Which of the crystals that contain sulfur has the wanted band gap

Candidates are 9 crystals that contain sulfur. Want band gap at 2.68 eV, within 0.06 eV. r2SCAN+rVV10 in the unnamed code, one at a time. Each candidate's mean atomic mass is already available. Here it is.

```json
[
  {"candidate": "HfTeS (P3m1)", "mean atomic mass (u)": 112.7},
  {"candidate": "WS2 (P6_3/mmc)", "mean atomic mass (u)": 82.7},
  {"candidate": "CuInS2 (chalcopyrite)", "mean atomic mass (u)": 60.6},
  {"candidate": "MoS2 (2H-MoS2 type)", "mean atomic mass (u)": 53.4},
  {"candidate": "ZnS (R3m)", "mean atomic mass (u)": 48.7},
  {"candidate": "SnS (Cmcm)", "mean atomic mass (u)": 75.4},
  {"candidate": "SnS (GeS type)", "mean atomic mass (u)": 75.4},
  {"candidate": "MoS2 (R3m)", "mean atomic mass (u)": 53.4},
  {"candidate": "BaS3 (P-42_1m)", "mean atomic mass (u)": 58.4}
]
```

For crystals that contain sulfur, a higher mean atomic mass mostly goes with a smaller band gap. That is from earlier results. We use it to pick the next candidate.

1. First calculation, HfTeS: 0.04 eV.
2. Under target, so lower mean atomic mass next. Candidate ZnS, mean atomic mass 48.7 u. Result: 2.72 eV.

This crystal is the one we wanted. Search done after two runs.